Which of the 12 crystals that contain boron reaches a Debye temperature of 722.5 K, within 30.0 K, follows from calculations with PET-OMAD-S in UPET, run for one candidate at a time. The following table gives the mean nearest-neighbour distance of each candidate from earlier calculations.

```
candidate         mean nearest-neighbour distance (Å)
Y2HfB6 (R-3m)                                   2.086
In2BSb2P (I-4m2)                                2.451
Mo2BAs (P-6m2)                                  2.339
ScTi2B6 (R-3m)                                  1.968
GaIn4BAs6 (Cm)                                  2.427
B2Te5 (I4/m)                                    2.389
YCo3B2 (P6/mmm)                                 2.194
ScB2C2 (P4/mbm)                                 1.707
HfNb3B8 (P6/mmm)                                2.003
ScRh3B (Pm-3m)                                  2.202
GaAg2BSe4 (I-4)                                 2.250
Hf2TiB6 (R-3m)                                  1.994
```

For crystals that contain boron, earlier results link a larger mean nearest-neighbour distance to a lower Debye temperature in most cases. The choice of the next candidate follows this trend.

The first result, for Mo2BAs, is 558.5 K. The value is too low, so ScRh3B, with a smaller mean nearest-neighbour distance of 2.202 Å, comes next and gives 451.5 K. With ScRh3B, the result drifts away from the target, so the rule based on the mean nearest-neighbour distance does not hold here. Since the value lies below the target, the search picks HfNb3B8, whose mean nearest-neighbour distance of 2.003 Å is smaller. It gives 761.4 K. That is too high, so the next candidate has a larger mean nearest-neighbour distance: Y2HfB6, with a mean nearest-neighbour distance of 2.086 Å. It gives 722.1 K. This matches the target of 722.5 K, and the search ends after four runs.